**Finding the pressure at which GaTlBi2 (P4/mmm) reaches a chosen mean nearest-neighbour distance**

This part asks at which pressure the mean nearest-neighbour distance of GaTlBi2 (P4/mmm) comes to 3.35 Å, with a tolerance of 0.01 Å. To answer this, calculations were run with revPBE in SIESTA 5.4.2. Calculations can only be carried out at the following settings: 0, 1.5, 3 and 6 GPa.

Starting at 0 GPa, the calculated value is 3.47 Å. The current result is too high. From physics it is known that pressure usually brings the atoms closer together. Following this, the next run used 1.5 GPa and gave 3.44 Å.

Drawing a straight line through the last two results puts the target at about 6.0 GPa. The closest available setting is 6 GPa, and there the value is 3.35 Å. This result is close enough to the target of 3.35 Å, and the search stops after three runs.

The table below lists all the runs described above, in the order in which they were made.

\begin{tabular}{lr}
\hline
pressure (GPa) & mean nearest-neighbour distance (Å) \\
\hline
0 & 3.47 \\
1.5 & 3.44 \\
6 & 3.35 \\
\hline
\end{tabular}